# A target Young's modulus among crystals that contain oxygen

I wanted to find which of 11 crystals that contain oxygen has a Young's modulus of 173.54 GPa, within 4.00 GPa, calculating the Young's modulus for one candidate at a time with SevenNet-l3i5 in SevenNet.

I start from the volume per atom of the candidates, which earlier calculations have already determined. The values are listed below.

```
candidate   structure  volume per atom (Å³)
MgCd3Sn2O8         Pm                  12.8
Y4ZrHf3O14       R-3m                  13.3
Mg3Zn4CdO8         Pm                  12.9
YAlGa2O6           R3                  10.8
La2TeSO2         C2/m                  21.6
ZrO2             C2/m                  15.4
Ga3InCd2O8       R-3m                  12.5
NaInSnO4       Pmc2_1                  13.1
Lu2CdSiO6         R-3                  11.9
ScSbO4            I-4                  27.2
LaTi2BiO6      P4/mmm                  12.4
```

Earlier results for crystals that contain oxygen link the two properties: a larger volume per atom mostly means a lower Young's modulus. I pick the candidate accordingly.

I began with ScSbO4, whose Young's modulus I calculated as 25.61 GPa. Since the value falls short of the target, I took NaInSnO4, whose volume per atom is smaller at 13.1 Å³. The result was 120.26 GPa. The result is below the target. Next came YAlGa2O6, with a smaller volume per atom of 10.8 Å³, which gave 176.31 GPa. With this result inside the tolerance, I have found the crystal, after three runs.